The question was at which biaxial strain in the (100) plane the density of Co3NiSi8 (C2/m) came to 5.16 g/cm³, within 0.01 g/cm³. This was answered by r2SCAN calculations in the unnamed plane-wave code. Settings available for the runs: -1.5, 0, +1.5 and +3 %. Nothing in between could be run.

Started at 0 %. Result: 5.07 g/cm³. Since the value was too low and stretching a crystal usually lowers its density, the setting was moved to -1.5 %. That run gave 5.16 g/cm³. The run at -1.5 % gave 5.16 g/cm³, which met the target of 5.16 g/cm³. This took two runs.